## Setting the density of Sn2Se3S (P-3m1) by biaxial strain in the (0001) plane

For Sn2Se3S (P-3m1), which biaxial strain in the (0001) plane gives a density of 5.424 g/cm³ within 0.005 g/cm³? Calculations with PBE+D3 in CP2K answer this. Runs are possible at -1, -0.5, 0, +0.5 and +1 % only.

At 0 %, the first calculation gives 5.398 g/cm³. The value so far is too low. Since stretching a crystal usually lowers its density, the next setting is -0.5 %. It gives 5.422 g/cm³. That meets the target of 5.424 g/cm³ within the tolerance. No further runs are needed.